Using VASP with PBE, runs at several values of the biaxial strain in its plane are made until the electron affinity of BN (single layer) is within 0.020 eV of 1.265 eV. Runs are available only at the following settings: 0, +1, +2 and +3 %.

Starting at +2 %, the calculation gives 1.387 eV.

Since the result lies above the target and one run says nothing about the trend, a second run is made at 0 %. It yields 1.157 eV.

From a straight line through the two latest results, the target should be reached at roughly +0.9 %. At +1 %, the nearest setting available, the result is 1.274 eV.

That is within the tolerance, so the search ends here.